## Search over biaxial strain in the (010) plane for a target maximum zone-centre phonon frequency without LO shift of Cd2Ag3BiO6 (C2/m)

For Cd2Ag3BiO6 (C2/m), the biaxial strain in the (010) plane is sought at which the maximum zone-centre phonon frequency without LO shift equals 578.0 cm⁻¹ to within 2.0 cm⁻¹. The runs were made in the unnamed plane-wave code with r2SCAN. Runs are possible at -3, -2, -1 and 0 % and at no other settings.

A first run was made at −1 %, giving 594.5 cm⁻¹.

As the value is too high and the direction could not yet be judged, a second run was carried out at 0 %. A value of 578.5 cm⁻¹ was obtained. As the target is reached within the tolerance, the search is stopped. Two runs were made in all.